## Finding a crystal with a given shear modulus among crystals of space group P4/nmm

Task: among 11 crystals of space group P4/nmm, find one with a shear modulus of 98.36 GPa, within 4.00 GPa. Each candidate is calculated in turn with PET-OMat-S in UPET. The table below gives the mean nearest-neighbour distance for each candidate. The values come from earlier calculations.

| candidate | mean nearest-neighbour distance (Å) |
|---|---|
| CsLiCl2 | 2.71 |
| Co2As | 2.29 |
| MoO3 | 1.80 |
| HfSiS | 2.60 |
| TiMnCo4Sn2 | 2.61 |
| LiBeSb | 2.65 |
| CsLiBr2 | 2.87 |
| Mn2GaCo4Si | 2.44 |
| ZrTiCu | 2.73 |
| MoSiGe | 2.62 |
| LaMnBiO | 2.68 |

Earlier results for crystals of space group P4/nmm help here. In these, the shear modulus is mostly lower when the mean nearest-neighbour distance is larger. First candidate: ZrTiCu. Result: 34.12 GPa. This is too low, so we need a smaller mean nearest-neighbour distance. Mn2GaCo4Si has 2.44 Å. Its result is 100.17 GPa. Mn2GaCo4Si meets the target with 100.17 GPa.